The search covers 14 crystals of two elements. Target: a minimum direct gap of 1.4 eV, tolerance 0.3 eV. Each candidate is calculated separately with PBEsol in the unnamed plane-wave code.

Volume per atom for each candidate, from earlier calculations:

| candidate | structure | volume per atom (Å³) |
|---|---|---|
| CaF2 | Pmc2_1 | 13.9 |
| SrF2 | P-62m | 14.3 |
| HfO2 | Pbcn | 12.2 |
| Si7Ge | P3m1 | 20.3 |
| TeO2 | P4_12_12 | 14.6 |
| GeF3 | Fm-3m | 16.3 |
| ZnSe | P4_2/mnm | 23.5 |
| In2O3 | Pbcn | 12.3 |
| AgBr | wurtzite | 28.9 |
| TiO2 | I4_1/amd | 11.3 |
| LaN | wurtzite | 21.3 |
| SiGe4 | I-4m2 | 22.2 |
| BaP | P-6m2 | 32.2 |
| Si3N4 | P6_3/m | 10.5 |

Within crystals of two elements, earlier results link a larger volume per atom to a smaller minimum direct gap in most cases. The selection relies on this.

Candidate 1: CaF2. Result: 6.7 eV. The last value is too high. Moving to a larger volume per atom, the next candidate is AgBr, with 28.9 Å³. It gives 0.9 eV. Since the value falls short of the target, ZnSe is chosen next for its smaller volume per atom of 23.5 Å³. Result: 1.4 eV. This crystal is the one sought. The search is complete.